The question is which of 12 crystals that contain silicon has a minimum direct gap of 3.475 eV, within 0.200 eV. The minimum direct gap is calculated one candidate at a time with PBE+D4 in CP2K 2026.2. The table below lists the mean atomic mass of each candidate, which is already known.

```json
[
  {"candidate": "ZnSiN2 (R3m)", "mean atomic mass (u)": 30.37},
  {"candidate": "SiC (P6_3mc)", "mean atomic mass (u)": 20.05},
  {"candidate": "SiC (R-3m)", "mean atomic mass (u)": 20.05},
  {"candidate": "SiO2 (rutile)", "mean atomic mass (u)": 20.03},
  {"candidate": "In2SiO5 (Pnma)", "mean atomic mass (u)": 42.21},
  {"candidate": "Si2N2O (Cmc2_1)", "mean atomic mass (u)": 20.04},
  {"candidate": "MgSiN2 (I-42d)", "mean atomic mass (u)": 20.10},
  {"candidate": "SiO2 (P3_221)", "mean atomic mass (u)": 20.03},
  {"candidate": "Ga2SiO5 (Pnma)", "mean atomic mass (u)": 30.94},
  {"candidate": "Li2CdSiSe4 (I-4)", "mean atomic mass (u)": 58.78},
  {"candidate": "MgSiN2 (R-3m)", "mean atomic mass (u)": 20.10},
  {"candidate": "Al2SiO5 (Pnma)", "mean atomic mass (u)": 20.26}
]
```

The choice of candidates follows a trend seen in earlier results for crystals that contain silicon. In these, a higher mean atomic mass usually comes with a smaller minimum direct gap. The first candidate is MgSiN2 (R-3m). Its minimum direct gap comes out as 5.048 eV. The result exceeds the target. So we choose Ga2SiO5, whose mean atomic mass is higher at 30.94 u. Its result is 3.293 eV. The tolerance is met by this crystal. The search took two runs in total.